# A search over the pressure for a wanted lattice parameter c of SiGe (P3m1)

At which pressure does the lattice parameter c of SiGe (P3m1) reach 9.62 Å, within 0.01 Å? This is answered by calculations with PBEsol in GPAW. Calculations are available only at the following settings: 0, 1, 2 and 3 GPa.

At 2 GPa, the starting point, the calculation gives 9.55 Å. Because pressure usually shortens the lattice parameters, a result that is too low tells us which side to search next. The protocol takes 1 GPa and obtains 9.58 Å. The last two runs, joined by a straight line, point to roughly −0.3 GPa. The closest setting that can be used is 0 GPa, and it yields 9.62 Å. With this the target of 9.62 Å is met within the tolerance, and the search is complete.

The following table gathers the runs described so far, listed in the sequence in which they were performed.

```
pressure (GPa),c (Å)
2,9.55
1,9.58
0,9.62
```